**Search among sheets that contain tungsten for a given minimum direct gap**

The search is for a crystal among 14 sheets that contain tungsten whose minimum direct gap is 1.30 eV within 0.09 eV. Calculations with rVV10 in the unnamed plane-wave code are done for one candidate at a time.

From earlier calculations, mean nearest-neighbour distance is available for every candidate and is given in the table below.

| candidate | form | mean nearest-neighbour distance (Å) |
|---|---|---|
| WMoTe4 | single layer | 2.764 |
| W2MoS6 | 3 layers | 2.436 |
| HfW2O8 | single layer | 1.812 |
| ZnWO4 | 3 layers | 1.868 |
| WMoTe2S2 | single layer | 2.543 |
| Ag2WSe4 | single layer | 2.479 |
| W2Mo3Se7S3 | single layer | 2.504 |
| WTeSe | turned 180°, Se over Te | 2.645 |
| WSe2 | 2 layers | 2.573 |
| WMoO6 | single layer | 1.791 |
| WMoSe4 | single layer | 2.568 |
| WMoTe3S | single layer | 2.598 |
| CrW2MoO12 | single layer | 1.750 |
| WTe2 | single layer | 2.766 |

Since earlier results for sheets that contain tungsten show that a smaller minimum direct gap is mostly found together with a larger mean nearest-neighbour distance, the candidates were chosen accordingly. A first calculation for HfW2O8 yields 3.85 eV. As the result is above the target, WMoTe4 was chosen next for its larger mean nearest-neighbour distance (2.764 Å). This gives 1.02 eV. From a straight line through the two most recent results, a mean nearest-neighbour distance of about 2.670 Å is expected to meet the target. WTeSe, with 2.645 Å, is nearest among those left and yields 0.74 eV. Against expectation from mean nearest-neighbour distance, the result for WTeSe is further off. Thus mean nearest-neighbour distance is not all that counts, and the search proceeds. To bring the result up, W2MoS6 was tried, having a smaller mean nearest-neighbour distance of 2.436 Å. It gives 1.44 eV. Taking the last two results as a straight line, the target corresponds to a mean nearest-neighbour distance of roughly 2.478 Å. Ag2WSe4 (2.479 Å) is the nearest remaining candidate, and 1.28 eV is obtained for it. With the target of 1.30 eV matched within tolerance, the search ends at this crystal after five runs.